We want to find, among 11 crystals that contain niobium, one with a longitudinal speed of sound of 6.79 km/s, give or take 0.10 km/s. I calculate the longitudinal speed of sound with r2SCAN in the unnamed code for one candidate after the other. We already have the mean nearest-neighbour distance of each candidate from earlier calculations. I have listed them here:

```
candidate          mean nearest-neighbour distance (Å)
Nb2Si (CdI2 type)                               2.5321
TaNbMo2 (Heusler)                               2.7864
TiNbRhMo (F-43m)                                2.7300
NbVCS (R3m)                                     2.2288
Nb2O5 (Pmmn)                                    1.8554
TiNbMo2 (Cmmm)                                  2.7072
NbMo2 (CdI2 type)                               2.7538
NbC (rock salt)                                 2.2408
NbMo2CN2 (P-6m2)                                2.1917
NbP (rock salt)                                 2.5332
Ti3NbN4 (Cmmm)                                  2.1198
```

Among crystals that contain niobium, a larger mean nearest-neighbour distance has mostly gone with a lower longitudinal speed of sound in earlier results. That helped decide which candidate to try.

I started with NbMo2CN2, which gave 8.86 km/s.

The result lies above the target. The next candidate was TiNbMo2, with a larger mean nearest-neighbour distance of 2.7072 Å, and it gave 5.81 km/s.

A linear estimate from the last two results points to a mean nearest-neighbour distance of about 2.5416 Å. I took NbP, the nearest of those left with 2.5332 Å, and got 6.84 km/s.

Since that is close enough to 6.79 km/s, this crystal is the one the search was meant to find, and the search ends after three runs.